Among 12 films that contain fluorine, we look for an ionisation energy of 3.869 eV, to within 0.200 eV, running LDA in VASP for one candidate after another. Prior to these calculations, PBEsol was used to relax the structures. Each candidate's band gap, known from earlier calculations, is shown in the table.

| candidate | crystal structure | film | band gap (eV) |
|---|---|---|---|
| SnF2(001) | P4_12_12 | 10.2 Å | 2.8 |
| SnPbF4(001) | – | 8 Å, Sn at the surface | 3.7 |
| SrCdF4(11-20) | R-3m | 7.9 Å | 3.9 |
| LaTeF(100) | P4/nmm | 10.6 Å | 1.2 |
| BaCdAsF(100) | P4/nmm | 10.9 Å | 0.8 |
| SrCa2F6(100) | I4/mmm | 7.8 Å | 5.8 |
| CsF(110) | rock salt | 12.6 Å | 4.5 |
| NaAsF6(001) | Fm-3m | 8.1 Å | 5.1 |
| PbF2(010) | Pnma | 7.7 Å | 4.3 |
| Sr2Ca2H7F(010) | – | 14 Å, F at the surface | 2.7 |
| CdPbF4(001) | – | 8 Å, Cd at the surface | 3.5 |
| CaF2(001) | Pnma | 10.4 Å | 6.6 |

For films that contain fluorine, a larger band gap has mostly gone with a higher ionisation energy in earlier results. The choice is guided by that. First up: CaF2(001), with an ionisation energy of 8.091 eV. That is too high, so a crystal with a smaller band gap is next: Sr2Ca2H7F(010), whose band gap is 2.7 eV. It gives 4.018 eV. The search ends here, after two runs: this crystal meets the target, 3.869 eV.